Our task is to locate the shear strain between [100] and [010] that brings the minimum direct gap of Zr3HfO8 (Pmm2) to 5.814 eV, within 0.020 eV, by means of HSE06@PBE calculations in GPAW. The geometries were not optimized anew: they had been relaxed beforehand with PBE. The admissible settings for a run are 0, +2.25, +4.5 and +6.75 %. No other values can be treated.

We begin at 0 %, which yields 6.233 eV. The first run was made at the extreme setting, and the value obtained is too high. Only settings on one side remain, so +2.25 % is taken next. It gives 6.143 eV. The last step went in the right direction but not far enough, so we go further, to +4.5 %. This gives 5.997 eV. From a linear estimate based on the last two runs, the target should be reached at about +7.3 %. The run at +6.75 %, the nearest possible setting, gives 5.810 eV. The result is within the tolerance, so the target of 5.814 eV is met and no further runs are needed.

The following table gathers the runs just described, arranged in the order in which they were performed.

| strain (%) | minimum direct gap (eV) |
|---|---|
| 0 | 6.233 |
| 2.25 | 6.143 |
| 4.5 | 5.997 |
| 6.75 | 5.810 |